Locating the biaxial strain in the (001) plane that gives WMo3N2 (Imm2) a chosen density of states near the Fermi level

Target: a density of states near the Fermi level of 0.51 states/eV per atom for WMo3N2 (Imm2), within 0.01 states/eV per atom. The setting varied is biaxial strain in the (001) plane, and each run uses PBEsol in Quantum ESPRESSO. The choice of setting is confined to -1.5, 0, +1.5 and +3 %.

At 0 %, the first result is 0.54 states/eV per atom. Too high, but a single run cannot show which way to go. A second run at +1.5 % gives 0.62 states/eV per atom. The last step went the wrong way, so the next run is at -1.5 %, on the other side. It gives 0.50 states/eV per atom. The result is close enough to the target, and no further runs are needed. By interpolation between the runs, the setting for exactly 0.51 states/eV per atom is about -1.12 %.